This search looked for the biaxial strain in the (001) plane that brought the Drude plasma energy of Ca (fcc) to 3.661 eV, with a tolerance of 0.020 eV, using PBE+D3(BJ) in VASP. Runs were possible only at the following settings: -4.5, -3, -1.5 and 0 %.

Starting at -1.5 %, the calculated value was 3.893 eV. As the value exceeded the target and one run could not show the direction, a second run was made at -3 %. It returned 3.851 eV. Continuing in the same direction, the next run was made at -4.5 %. The result was 3.671 eV. This met the tolerance, and no further runs were needed. In total, three runs were made.